Target: a uniaxial stress of 1.77 GPa for CoNi4Si10 (R-3m), within 0.30 GPa. To get there, the strain along [0001] under uniaxial stress is changed and each run is calculated in VASP with PBE. The available settings are -1.5, -0.75, +0.75 and +1.5 %, and no others can be run.

The first setting tried is +1.5 %, which gives 3.17 GPa. So far the value is too high. Known from physics: more stretching needs more tensile stress. Next run uses +0.75 % and gives 1.63 GPa.

Target reached, and the search ends after two runs. Between the runs, the exact value of 1.77 GPa would be hit at roughly +0.818 %.